Choice of pressure for a target change in volume per atom of AgPN2 (I-42d)

We search for the pressure that brings the change in volume per atom of AgPN2 (I-42d) to -2.029 %, within 0.200 %, using MS0 calculations in VASP 6.6.1. Results can be obtained for 4, 8, 12 and 16 GPa, but not for intermediate or other settings.

We start at 8 GPa and obtain -3.654 %.
The value is too low. With a single run the direction is unclear, so a second run is made at 16 GPa. It gives -6.690 %.
A straight line through the last two runs reaches the target at about 3.7 GPa. The nearest available setting, 4 GPa, gives -1.920 %.
The result is within tolerance, which ends the search after three runs.

The runs, listed in the order in which they were made:

| pressure (GPa) | change in volume (%) |
|---|---|
| 8 | -3.654 |
| 16 | -6.690 |
| 4 | -1.920 |